This search covers 8 sheets that contain antimony. The target electron affinity is 4.52 eV, within 0.04 eV. Candidates are calculated one after the other with LDA in VASP.

The mean nearest-neighbour distance of every candidate is known from earlier calculations:

```
candidate	form	mean nearest-neighbour distance (Å)
SnSb2Te4	2 layers	3.030
Bi3SbTe6	single layer	3.026
BiSbS3	single layer	2.688
Sb2S3	2 layers	2.498
SbSBr	single layer	2.738
Sb2TeSe2	turned 180°, Se over Se	2.848
Sb2Te3	2 layers	3.008
Sb4Te3S3	single layer	2.672
```

Among sheets that contain antimony, a larger mean nearest-neighbour distance mostly goes with a smaller electron affinity, according to earlier results. We use this to choose the next candidate.

Start with SbSBr. The run gives 5.51 eV. The last result is too high, so the search moves to a larger mean nearest-neighbour distance. SnSb2Te4 (3.030 Å) gives 4.53 eV. It matches 4.52 eV within the tolerance. The search ends with this crystal.